The aim is to find, among 10 crystals of space group P-1, a crystal whose band gap is within 0.100 eV of 2.291 eV. Each candidate is calculated in turn with SCAN in VASP. Before the calculations, each structure was relaxed with PBEsol.

Each candidate's mean atomic mass, already known, is listed in the table.

| candidate | mean atomic mass (u) |
|---|---|
| Li2NiW2O8 | 43.71 |
| KMoS2 | 49.79 |
| Si2GeSnO8 | 31.29 |
| W3Mo | 161.87 |
| Y2TaNbO8 | 48.30 |
| K4TeO5 | 36.40 |
| Fe2SbAsS2 | 62.08 |
| Na4TeO5 | 29.96 |
| Ag4TeO5 | 63.91 |
| Li4TeO5 | 23.54 |

Previous results for crystals of space group P-1 link a higher mean atomic mass mostly to a smaller band gap, and the choice is based on this. First, Fe2SbAsS2 is calculated, giving 0.779 eV. Being too low, the result calls for a lower mean atomic mass. Li4TeO5, with 23.54 u, gives 3.396 eV. The straight line through the last two results reaches the target near a mean atomic mass of 39.81 u. The nearest candidate left is K4TeO5 (36.40 u), with 2.331 eV. This result is within tolerance of the target, so this is the crystal sought.